Matching a chosen maximum zone-centre phonon frequency without LO shift among crystals of space group P4/mmm: a worked exercise

There are 10 candidates, all of them crystals of space group P4/mmm. We want one with a maximum zone-centre phonon frequency without LO shift of 135.32 cm⁻¹, accurate to 20.00 cm⁻¹. The calculations use SevenNet-0, run in SevenNet. Before starting, we collect the mean nearest-neighbour distance of each candidate. These results come from earlier calculations and appear in the table below.

| candidate | mean nearest-neighbour distance (Å) |
|---|---|
| K2TaNbO6 | 2.19 |
| HfTiCO | 2.21 |
| In6Pt | 2.94 |
| NbRuPb2O6 | 2.16 |
| Y2VCrO6 | 2.09 |
| CaCuSe2 | 2.60 |
| NiPt2W | 2.73 |
| BaCaRu2O6 | 2.14 |
| Ba2CaTi3O9 | 2.14 |
| NaLaTi2O6 | 2.10 |

For crystals of space group P4/mmm, earlier results link the mean nearest-neighbour distance to the maximum zone-centre phonon frequency without LO shift. A larger mean nearest-neighbour distance mostly comes with a lower maximum zone-centre phonon frequency without LO shift. The search follows this trend.

The search begins with BaCaRu2O6, which gives 637.65 cm⁻¹. Too high. Next comes NiPt2W, with a larger mean nearest-neighbour distance of 2.73 Å. It yields 171.92 cm⁻¹. That value is too high. A larger mean nearest-neighbour distance should help, so we try In6Pt (2.94 Å). The result is 125.57 cm⁻¹. The result agrees with the target 135.32 cm⁻¹ within the tolerance. The search ends with this crystal after three runs.